**Target ionisation energy search across single layers that contain chlorine**

Goal: find which of 16 single layers that contain chlorine has an ionisation energy of 5.69 eV, within 0.10 eV. We calculate the ionisation energy one candidate at a time with PBE in Quantum ESPRESSO 7.5.

The band gaps of the candidates come from earlier calculations and are listed below.

| candidate | band gap (eV) |
|---|---|
| InCl | 2.781 |
| SnCl2 | 2.379 |
| CdSnCl4 | 3.058 |
| CrI2Cl | 1.194 |
| MgBeCl4 | 5.874 |
| BiCl3 | 3.361 |
| MgZnCl4 | 4.493 |
| MgZnCd2Cl8 | 4.096 |
| TlTeCl | 1.134 |
| BTeCl | 2.330 |
| Zn3Si2GeCl18 | 2.404 |
| ScTeCl | 2.039 |
| MgCl2 | 5.981 |
| Al2NCl | 2.481 |
| MgMnCl4 | 2.044 |
| CaCdCl4 | 4.012 |

Within single layers that contain chlorine, earlier results show that a larger band gap mostly means a higher ionisation energy. The search relies on this rule for these crystals only.

1. MgCl2 goes first, with an ionisation energy of 8.29 eV.
2. Above target, so a smaller band gap is next: BTeCl (2.330 eV) gives 5.70 eV.

That settles it. This crystal is the one sought, found after two runs.